Tuning the energy above the undeformed crystal of Al (fcc) by shear strain ε_xy

Using LDA in the unnamed code, we search for the shear strain ε_xy that gives Al (fcc) an energy above the undeformed crystal of 1.3 meV/atom, within 0.1 meV/atom. Calculations were possible only at +0.29, +0.57, +0.86, +1.14, +1.43, +1.71 and +2 %.

We start at +1.71 %, which gives 1.9 meV/atom.

The value so far is too high. Since the energy rises as the crystal is deformed further, the next setting should lie on the side that corrects this, so we try +0.86 %, which gives 0.4 meV/atom.

The runs at +0.86 % and +1.71 % lie on either side of the target, so we go to +1.43 % between them, which gives 1.3 meV/atom.

This run, at +1.43 %, gives 1.3 meV/atom and meets the target, so we stop after three runs.